Finding the biaxial strain in the (100) plane that gives Al3BAs4 (Amm2) the wanted mean nearest-neighbour distance

The goal is a mean nearest-neighbour distance of 2.246 Å for Al3BAs4 (Amm2), within 0.002 Å. We vary the biaxial strain in the (100) plane and calculate each setting with GFN1-xTB in tblite. We pick the answer from -1.5, 0, +1.5 and +3 %, because those are the only settings we can run.

At 0 %, the first calculation yields 2.259 Å. The current value is too high. Physics tells us that stretching a crystal usually moves its atoms apart. On that basis we pick −1.5 % next and get 2.245 Å.

The result falls within the tolerance, and we stop after two runs. An interpolation between the runs gives about −1.39 % for exactly 2.246 Å.